## On the pressure required for a prescribed volume per atom of Ba2ZrTiO6 (P4/mmm)

Using GPAW at the PBEsol level, we search for the pressure at which the volume per atom of Ba2ZrTiO6 (P4/mmm) equals 13.53 Å³ within 0.02 Å³. The set of settings at which runs were possible comprises 0, 1.5, 3, 4.5 and 6 GPa and no others.

The first run, at 0 GPa, gives 13.65 Å³.

The current value is too high. As pressure lowers the volume per atom, the appropriate next setting is 1.5 GPa, for which the calculation returned 13.53 Å³.

The result agrees with the target of 13.53 Å³ within the tolerance, which concludes the search.